Using PET-MAD-S 1.6 in UPET, we search for the strain along [0001] under uniaxial stress that brings the mean nearest-neighbour distance of SiC (R3m) to 1.888 Å, accepting any result within 0.001 Å. We can run the calculation at -0.75, 0, +0.75 and +1.5 %, but not at settings between these values.

The search begins at 0 %, with a result of 1.886 Å. Our current value was too low. Physics helps here: stretching a crystal usually moves its atoms apart. That fixes the side of the next setting, +1.5 %, and the run there gave 1.890 Å. A linear estimate from the two most recent runs gives about +0.75 %. The nearest available setting is +0.75 %, which yields 1.888 Å. That result falls inside the tolerance, and the search ends after three runs.